Which biaxial strain in the (001) plane brings the volume per atom of Ti2BrN2Cl (Pmm2) to 17.128 Å³, within 0.030 Å³, can be answered with PBE+D3(BJ) calculations in GPAW 26.7.0, and that is what was done here. The calculations can only be done at -1.5, -0.75, 0, +0.75 and +1.5 %, not at values in between.

The search begins at 0 %, which gives 17.259 Å³. The value so far is too high, and since stretching a crystal usually gives it more volume, the next setting to try is −0.75 %, which gives 17.110 Å³. The result is within the tolerance, which ends the search after two runs. Interpolated from the runs, exactly 17.128 Å³ corresponds to around −0.659 %.